Which of 12 crystals that contain phosphorus has a bulk modulus of 69 GPa, within 6 GPa? The bulk modulus is calculated with PET-OMat-S in UPET, one candidate at a time.

The table lists the volume per atom of each candidate from earlier calculations.

| candidate | structure | volume per atom (Å³) |
|---|---|---|
| Ga3In3As4P2 | Cm | 25.670 |
| Al5InAs3P3 | Cm | 23.038 |
| TaNb5P6 | Amm2 | 16.154 |
| Ga4In4SbAs5P2 | Fmm2 | 26.602 |
| La2ZnP2Te | P-6m2 | 33.618 |
| In5B2As3P4 | R3m | 23.427 |
| Ga6PN5 | P31m | 13.035 |
| NiReP | Pnma | 12.108 |
| Nb2BP | P6_3/mmc | 14.322 |
| ZnSnAsP | Pmm2 | 24.715 |
| GaB4P5 | Cm | 13.248 |
| Al2In4As3P3 | Pmm2 | 25.843 |

We rely on a trend seen in crystals that contain phosphorus. There, the bulk modulus is mostly lower when the volume per atom is larger. The trend applies only to crystals that contain phosphorus.

First comes Al2In4As3P3. The calculated bulk modulus is 60 GPa. The value falls short. A smaller volume per atom should help, so ZnSnAsP (24.715 Å³) is next. It gives 59 GPa. Contrary to the rule of thumb, ZnSnAsP moved the result away from the target. The volume per atom does not account for everything. More candidates follow. Since the result is too low, the next choice is Al5InAs3P3, with a smaller volume per atom of 23.038 Å³. The calculation gives 71 GPa. Its result lies within the tolerance of the target value, 69 GPa. This crystal is the one sought.